To identify which of 12 crystals of three elements has a density of 3.4 g/cm³ within 0.2 g/cm³, we compute the density of individual candidates sequentially with SevenNet-0 in SevenNet.

The candidates and their known mean atomic mass are listed as follows.

| candidate | structure | mean atomic mass (u) |
|---|---|---|
| ScB2N3 | Cm | 18.1 |
| NbWC | P4/nmm | 96.3 |
| Ge2OF5 | C2/m | 32.0 |
| HfCoSi | half-Heusler | 88.5 |
| NbMoN2 | P-6m2 | 54.2 |
| Ti3SnO8 | P-4 | 32.5 |
| TiTaO4 | Cmmm | 48.8 |
| Y3AlN4 | R-3m | 43.7 |
| Ge2SeS | R-3m | 64.1 |
| Al2SiO5 | Pnma | 20.3 |
| CrMoN2 | P6_3/mmc | 44.0 |
| Al2CuPt | P4/mmm | 78.1 |

Among crystals of three elements, previous calculations indicate that a higher mean atomic mass generally accompanies a higher density, and the selection is made accordingly.

1. The search starts with TiTaO4, which gives 7.1 g/cm³.
2. With the result too high, ScB2N3 is selected for its lower mean atomic mass (18.1 u). Its calculated value is 3.5 g/cm³.

The target is reached by ScB2N3, which gives 3.5 g/cm³, after two runs in total.